Which of 11 crystals that contain indium has a minimum direct gap of 2.44 eV, within 0.10 eV? This is found by calculations with B3LYP in VASP, one candidate at a time. The crystal structures were relaxed beforehand with PBEsol. This is a different method.

For each candidate, the mean atomic mass is known in advance. The values are as follows.

\begin{tabular}{lr}
\hline
candidate & mean atomic mass (u) \\
\hline
AlGaIn2As4 (R3m) & 78.3 \\
YSc2InN4 (P2/m) & 43.7 \\
Al3InSb4 (R3m) & 85.4 \\
La2ScInO6 (Fm-3m) & 53.4 \\
AlGaInAs3 (P3m1) & 72.7 \\
LuAlIn2O6 (R3) & 52.8 \\
Sc2GaInN4 (P2/m) & 41.3 \\
AlGa2In3As6 (P31m) & 80.0 \\
ScGaIn2N4 (P3m1) & 50.0 \\
YInN2 (Cmmm) & 57.9 \\
VInC2 (R3m) & 47.4 \\
\hline
\end{tabular}

Earlier results for crystals that contain indium show that those with a higher mean atomic mass mostly have a smaller minimum direct gap. This is used to guide the choice.

The search begins with AlGaIn2As4. It gives 0.93 eV.

The value is too low. The next candidate, YInN2, has a lower mean atomic mass (57.9 u). For it, 2.44 eV is obtained.

This crystal is accordingly the one looked for, and no further crystals are examined.